Objective: identify which of 11 crystals that contain sulfur has a minimum direct gap of 2.14 eV, within 0.06 eV. The minimum direct gap is calculated for one candidate at a time with SCAN in VASP. The geometries are those obtained from an earlier relaxation with PBE.

Known values of mean atomic mass for all candidates:

```
candidate	structure	mean atomic mass (u)
Zn2SeS	P3m1	60.4
Zn5CdSeS5	P3m1	56.5
Pb4Te2SeS	Pmm2	149.4
AlCuS2	I-42d	38.7
CaZr2SnS6	P4/mmm	53.4
ZrHfS4	Pc	66.3
Zr4SN4O	Cm	46.9
ReTeS	F-43m	115.3
Na2Bi2SeS3	Imm2	79.9
Li2ScBiS4	C2/m	49.5
GeSnTeS	R3m	87.8
```

The choice is guided by earlier results for crystals that contain sulfur: in these, the minimum direct gap is mostly smaller where the mean atomic mass is higher.

Run 1, Na2Bi2SeS3: 0.90 eV. Since the value falls short of the target, the search moves to a lower mean atomic mass. AlCuS2, at 38.7 u, gives 2.09 eV. The result agrees with the target of 2.14 eV within the tolerance. This crystal is therefore the one sought, found after two runs.